Let us find the pressure at which NiSi2 (fluorite) reaches a minimum optical phonon frequency of 355.66 cm⁻¹, to within 3.00 cm⁻¹. We try settings one at a time, calculating each with Quantum ESPRESSO at the PBE level. For this exercise, a calculation can be done at 0, 4, 8, 12 and 16 GPa, but not in between or beyond these values.

We start at 0 GPa. The result is 296.99 cm⁻¹. We began at one end of the range and got a value below the target. The search can only continue in one direction now. Trying 4 GPa gives 313.28 cm⁻¹. The last two runs define a straight line that meets the target at around 14.4 GPa. At 16 GPa, the closest setting, we get 354.31 cm⁻¹. This is within the tolerance, so the search ends here.